HfTeS (single layer): the biaxial strain in its plane for a given film height

At which biaxial strain in its plane does the film height of HfTeS (single layer) reach 3.178 Å, within 0.009 Å? Calculations with PBEsol in VASP answer this. Results can be obtained at -1.2, 0, +1.2 and +2.4 % only.

The first run is at 0 % and gives 3.201 Å. The value is above the target. With one point the direction is unknown. A second run at −1.2 % gives 3.252 Å. The value moved away from the target, so the direction was wrong. A run on the other side, at +2.4 %, gives 3.112 Å. The linear estimate from the last two runs is about +0.7 %. The next run uses the nearest available setting, +1.2 %, and gives 3.156 Å. The settings 0 % and +1.2 % are neighbours. The target 3.178 Å lies between their results. Neither result is within the tolerance. The closest is +1.2 %, with 3.156 Å. A straight line between the two results reaches 3.178 Å at about +0.6 %.